# Search for a target effective electron mass among crystals that contain antimony

The aim is to find, among 12 crystals that contain antimony, a crystal whose effective electron mass equals 1.958 mₑ to within 0.080 mₑ. Candidates are evaluated successively by PBE calculations with VASP. The following table gives the band gap of the candidates, taken from previous calculations.

| candidate | structure | band gap (eV) |
|---|---|---|
| Al3GaSb2P2 | P-4m2 | 0.79 |
| Al5Sb4As | Imm2 | 0.91 |
| TaNbSbAsO10 | Amm2 | 2.35 |
| Al4SbAs2P | Pmm2 | 0.75 |
| GaSbO4 | P3_121 | 2.15 |
| LiZr2SbO6 | P4/mmm | 1.47 |
| Li2BiSbF12 | P-1 | 2.89 |
| NaLiNbSbS6 | R3 | 0.59 |
| Zr2Co2SbP | R3m | 1.03 |
| Al5BiSb4 | R3m | 0.70 |
| Ca8BiSb3O2 | Amm2 | 0.91 |
| AlGa7SbP7 | Cm | 0.31 |

As earlier results for crystals that contain antimony show, candidates whose band gap is larger usually have an effective electron mass that is larger as well. The search is steered by this trend.

For the first candidate, NaLiNbSbS6, the calculation yields 0.345 mₑ.

The value lies below the target. The next candidate, TaNbSbAsO10, has a larger band gap of 2.35 eV and gives 1.065 mₑ.

With the result too low, Li2BiSbF12 is selected for its larger band gap (2.89 eV). Its calculated value is 1.996 mₑ.

Accordingly, this is the crystal in question, and the search ends here.